Finding a crystal with a set change in volume per atom among point defects in crystals that contain tantalum

To find a change in volume per atom of −0.34 %, within 0.05 %, among 10 point defects in crystals that contain tantalum, we calculate the change in volume per atom of single candidates in turn, with rVV10 in the unnamed plane-wave code.

We start from values of distance to the site's neighbours that were already calculated for every candidate:

```
candidate,crystal structure,defect,mean distance to neighbours (Å)
TaSn2Se4S2,P3m1,"Cl-doped, cell of 36 atoms",2.86
TaMo4Se10,P1,"V-doped, cell of 30 atoms",2.53
TaWO4,P-6m2,"V-doped, cell of 24 atoms",2.03
TaSe2,P-6m2,"V-doped, cell of 36 atoms",2.59
Hf2TiTaSe8,C2/m,"P-doped, cell of 36 atoms",2.51
TaW3Te4Se4,P3m1,"Sb-doped, cell of 36 atoms",2.80
TaWMoS6,P3m1,"N-doped, cell of 36 atoms",2.04
Hf2TaSnS8,P3m1,"Ti-doped, cell of 48 atoms",2.48
TaS2,R3m,"P-doped, cell of 24 atoms",2.49
Ta2Sn3Se10,C2/m,"In-doped, cell of 30 atoms",2.81
```

To choose the next candidate, we use a trend seen in earlier results for point defects in crystals that contain tantalum: where the distance to the site's neighbours is larger, the change in volume per atom is mostly larger as well.

We begin with N-doped TaWMoS6, for which the calculation gives −0.81 %. The result is below the target. We therefore try Ti-doped Hf2TaSnS8, with a larger distance to the site's neighbours of 2.48 Å, and obtain −0.86 %. The result for Ti-doped Hf2TaSnS8 moved away from the target, against the rule of thumb, so the distance to the site's neighbours is not all that counts. We continue the search. Since we are below the target, we choose a crystal with a larger distance to the site's neighbours. V-doped TaSe2, at 2.59 Å, gives −0.24 %. Joining the last two results by a straight line, we expect the target at a distance to the site's neighbours near 2.57 Å. The closest remaining candidate is V-doped TaMo4Se10 (2.53 Å), which gives −0.19 %. The value for V-doped TaMo4Se10 lies further from the target, which the rule of thumb did not predict. So the distance to the site's neighbours is not all that matters, and we go on. Since we are above the target, we choose a crystal with a smaller distance to the site's neighbours. P-doped TaS2, at 2.49 Å, gives −0.35 %. The search is finished, since this crystal comes close enough to −0.34 %. It took five runs.